Calculations with PET-OMat-S in UPET were run to find the biaxial strain in the (100) plane that brought the density of FeCo2Ni (P4/mmm) to 8.828 g/cm³ within 0.006 g/cm³. The calculations could be set up at -1, -0.5, 0, +0.5 and +1 % and at no other settings.

The first run, at 0 %, gave 8.760 g/cm³. It was known that stretching a crystal usually lowers its density. As the current value was too low, the search moved to -1 %, which gave 8.828 g/cm³. This satisfied the target value, 8.828 g/cm³, within the tolerance. The search was stopped after two runs.